The aim is to find the strain along [001] under uniaxial stress at which the volume per atom of Ba2HfTiO6 (Amm2) reaches 13.567 Å³, within 0.020 Å³, using PET-OMAD-S calculations in UPET. We can run the calculations at -2.4, -1.2, 0, +1.2 and +2.4 %, and at no other settings.

At −2.4 %, the first result is 13.466 Å³.

So far the result is too low. It is known that stretching a crystal usually gives it more volume. Following this, the search moves to 0 % and obtains 13.654 Å³.

Next, −1.2 % is chosen as the setting nearest to −1.1 %, where a straight line through the last two runs meets the target. It gives 13.560 Å³.

At −1.2 %, the result of 13.560 Å³ lies within the tolerance, so the search ends after three runs.

All of the runs mentioned above appear in the following table, in the order they were carried out.

<table>
<tr><th>strain (%)</th><th>volume per atom (Å³)</th></tr>
<tr><td>−2.4</td><td>13.466</td></tr>
<tr><td>0</td><td>13.654</td></tr>
<tr><td>−1.2</td><td>13.560</td></tr>
</table>